**Which of the films that contain sulfur comes closest to the target electron affinity**

We have been working through 8 films that contain sulfur to find one with an electron affinity of 3.0 eV, within 0.1 eV, by calculating the electron affinity of each candidate in turn with TPSS in VASP. Before these calculations, the crystal structures had been relaxed with PBE.

As a starting point, the band gap of each candidate, obtained in earlier calculations, is given in the table below.

```
candidate        crystal structure                   film  band gap (eV)
Pb2TeS(110)                 P4/mmm                  9.5 Å           0.37
SnPb2S3(010)                P2_1/m                  8.4 Å           1.46
CdS(10-10)                  P6_3mc                 10.9 Å           1.32
Li2S(111)             antifluorite                  6.6 Å           3.75
Zr3Ti3S4O8(001)                  –  8 Å, S at the surface           1.54
SnS2(001)                    Fd-3m                 13.2 Å           0.95
SiS2(110)                    I-42d                  7.6 Å           2.51
Mg5TeSe3S(100)                Imm2                  4.3 Å           2.77
```

Among films that contain sulfur, a larger band gap has generally gone together with a smaller electron affinity in earlier results, so the search was steered accordingly. A first calculation, for Zr3Ti3S4O8(001), yielded an electron affinity of 5.4 eV. Since the value lay above the target, the next candidate was Li2S(111), which has a larger band gap of 3.75 eV, and its calculation returned 1.0 eV. A straight line through the last two results puts the target at a band gap of about 2.75 eV. Of the remaining candidates, Mg5TeSe3S(100) comes nearest with 2.77 eV, and it gave 3.0 eV. This brought the search to an end after three runs: Mg5TeSe3S(100) gives 3.0 eV, as close to 3.0 eV as required.